Question: at which thickness of a film with (110) faces does the electron affinity of CsCl (rock salt) reach 1.292 eV, within 0.005 eV? Calculations with PBEsol in VASP answer it. Geometries were not relaxed here. They were taken from a relaxation with PBE. Runs are available only at 7.5, 12.5, 17.5 and 22.5 Å.

Starting at 7.5 Å gives 1.418 eV.

First run: extreme setting, value too high. Remaining settings lie on one side. Run at 12.5 Å gives 1.331 eV.

The last step went the right way, but not far enough. The next run is at 17.5 Å, further on. It gives 1.302 eV.

The last step moved toward the target but stopped short. A run further on, at 22.5 Å, gives 1.289 eV.

This is within the tolerance. The search ends.